The question is at which shear strain between [110] and [001] the band gap of AlSb (zinc blende) reaches 1.73 eV, within 0.01 eV. Calculations with HSE06 in the unnamed plane-wave code answer it. Runs are available only at the following settings: 0, +0.75, +1.5 and +2.25 %.

A first calculation at 0 % yields 1.77 eV. The opening run used the extreme setting at one end. Its value lay above the target. The remaining candidates all lie on one side of it. Of these, +0.75 % comes next. It yields 1.73 eV. This value counts as a match for the target of 1.73 eV. The search ends here.